**Finding the pressure that gives AlB2N3 (Cm) a chosen density**

The goal here is to find the pressure at which AlB2N3 (Cm) has a density of 2.897 g/cm³, within 0.010 g/cm³. We answer this with rev-vdW-DF2, using VASP. You may choose only among 0, 3, 6 and 12 GPa, since no other settings can be run.

The first run, at 3 GPa, gives 2.847 g/cm³.

At this point the value is too low. It is known that pressure raises the density, so the search moves to 6 GPa. The result there is 2.898 g/cm³.

That meets the target: at 6 GPa, the value is 2.898 g/cm³.